# Crystals that contain selenium screened by effective electron mass

Calculations with LDA in GPAW were made for one candidate after another, to find among 14 crystals that contain selenium one with an effective electron mass of 0.429 mₑ within 0.020 mₑ. Structural relaxation had been carried out earlier with a different method, r2SCAN+D3(BJ). The following table gives the minimum direct gap of the candidates, as found in earlier calculations.

| candidate | structure | minimum direct gap (eV) |
|---|---|---|
| Hf3SeS5 | R3 | 1.31 |
| Sn3Se4S2 | P3m1 | 0.86 |
| Ga2TeSe | P3m1 | 0.40 |
| WSeS | P-3m1 | 1.65 |
| Hf3Se5S | R3 | 1.15 |
| ZrSeS | C2/m | 0.61 |
| GaIn3Se3S | Pm | 0.35 |
| WTeSe | P6_3mc | 1.28 |
| MoSeS | P6_3mc | 1.51 |
| Sn3Se5S | P31m | 0.90 |
| In4SeS3 | P1 | 1.36 |
| GaInSe2 | P-3m1 | 0.30 |
| Sb4Se3S3 | Pm | 0.91 |
| In3TeSeS | Cm | 0.35 |

Since earlier results for crystals that contain selenium had mostly paired a larger minimum direct gap with a larger effective electron mass, this relation was used to pick the next candidate.

First, MoSeS was calculated, giving 0.584 mₑ. Since the value was above the target, the search moved to a smaller minimum direct gap with Sb4Se3S3, at 0.91 eV, which gave 0.389 mₑ. A linear estimate from the last two results placed the target near a minimum direct gap of 1.03 eV. The closest remaining candidate was Hf3Se5S, at 1.15 eV, which gave 0.453 mₑ. After three runs, the search was closed with no crystal found. The guiding rule and the earlier results placed the minimum direct gap of the wanted crystal between 0.91 eV and 1.15 eV. No candidate left to try lay in this interval. The nearest value obtained was 0.453 mₑ, for Hf3Se5S.